The question is at which share of Si replaced by Sn the density of SiGe (zinc blende) reaches 4.5 g/cm³, within 0.1 g/cm³. I answer it with PET-OMAD-S calculations in UPET 0.3.1. The protocol allows runs at 0, 25, 50, 75 and 100 % and at no other settings.

I start at 0 %. The result is 3.9 g/cm³. 25 % is my second choice: the first run sat at one end of the available settings and returned a value that was too low, so the remaining options all lie on one side. The run with 25 % gives 4.5 g/cm³. This is close enough to 4.5 g/cm³, so no further run is needed.